The search seeks, among 12 crystals that contain boron, one with a density of 8.147 g/cm³ to within 0.300 g/cm³, calculating each candidate in turn with LDA in VASP. The mean atomic mass of each candidate is already known:

| candidate | structure | mean atomic mass (u) |
|---|---|---|
| YB4 | P4/mbm | 26.43 |
| B6PN5 | P-62m | 13.82 |
| Mn2Fe5PtB4 | Pm | 52.29 |
| AlGaBN3 | P3m1 | 24.92 |
| MnAu3B2C2 | P-6m2 | 86.44 |
| SiB4 | R-3m | 14.27 |
| AlBPN | P-6m2 | 20.69 |
| TiB2 | P6/mmm | 23.16 |
| Mn2Fe5CoB4 | Pm | 40.94 |
| Al2B2PN3 | Pmm2 | 18.57 |
| Rh3OsB8 | Amm2 | 48.79 |
| Mn2Fe5NiB4 | Pm | 40.92 |

The choice is guided by earlier results for crystals that contain boron, in which the density is mostly higher where the mean atomic mass is higher.

The first calculation, of Al2B2PN3, yields 3.306 g/cm³. Since the value is too low, Rh3OsB8 follows, with its higher mean atomic mass of 48.79 u. The result is 9.074 g/cm³. The last two results, joined by a straight line, point to a mean atomic mass near 43.93 u. Among those left, Mn2Fe5CoB4 at 40.94 u is closest, and it gives 8.245 g/cm³. The search ends here, as this crystal fulfils the requirement.